To find the strain along [0001] under uniaxial stress giving Ti8C5 (R-3m) a uniaxial stress of 1.878 GPa (tolerance 0.400 GPa), a series of PBE calculations was run in VASP. Calculations are available only at the following settings: -1.5, -0.75, +0.75 and +1.5 %.

The first run, at +1.5 %, gives 3.989 GPa.

The last value is too high. Because more stretching needs more tensile stress, the search moves to -0.75 %. The result there is -2.062 GPa.

A straight line through the last two runs reaches the target at about +0.72 %. The nearest available setting is +0.75 %, which gives 2.016 GPa.

This meets the target of 1.878 GPa within the tolerance, and the search stops here.